Among 13 crystals of three elements, we looked for a crystal whose effective hole mass came to 0.92 mₑ, to within 0.07 mₑ, running r2SCAN in GPAW 26.7.0 for one candidate at a time. The geometries came from an earlier relaxation with PBEsol.

Here is the band gap for each candidate, as known from earlier calculations.

| candidate | structure | band gap (eV) |
|---|---|---|
| KFeTe2 | C2/c | 0.60 |
| LiAlO2 | P4_12_12 | 5.46 |
| RbAuSe | Cmcm | 2.15 |
| LuBO3 | R-3c | 5.80 |
| AlInP2 | R3m | 1.68 |
| InBN2 | P3m1 | 1.09 |
| RbAgCl2 | P-3m1 | 3.11 |
| CdCO3 | R-3c | 3.47 |
| Al5InP6 | P3m1 | 1.38 |
| Al2SbAs | P3m1 | 0.78 |
| Rb4HgP2 | R-3m | 1.11 |
| Na4HgP2 | R-3m | 1.23 |
| SiSnC2 | R3m | 1.23 |

For crystals of three elements, earlier results suggested that when the band gap was larger, the effective hole mass was mostly larger too. That steered the choice.

We picked Al2SbAs to start with, and it came out at 0.27 mₑ. Since the result was below the target, we moved to a larger band gap and took RbAuSe (2.15 eV), which gave 0.81 mₑ. That was too low, so the next crystal had a larger band gap. It was RbAgCl2, with 3.11 eV, and it gave 1.54 mₑ. Here is how this one ended. We were aiming for 0.92 mₑ, and by then the results and the search rule had narrowed the band gap to the range from 2.15 eV to 3.11 eV. None of the candidates still untried fell inside it, so the search stopped. The closest value came from RbAuSe, with 0.81 mₑ.